Target for this series: a density of 5.44 g/cm³ for Sr3NbGaO7 (I4mm), within 0.01 g/cm³, by adjusting the biaxial strain in the (001) plane. Calculations are done with PBEsol in VASP. Only the settings -2, -1, 0, +1 and +2 % were available for the calculations.

The first run, at 0 %, gave 5.54 g/cm³. Since the value so far is too high and stretching a crystal usually lowers its density, the search continued with +1 %. This run gave 5.49 g/cm³. The last two results, joined by a straight line, indicate roughly +2.0 %. At +2 %, the closest setting, the result was 5.44 g/cm³. The target is thus met within the tolerance, and the search concludes.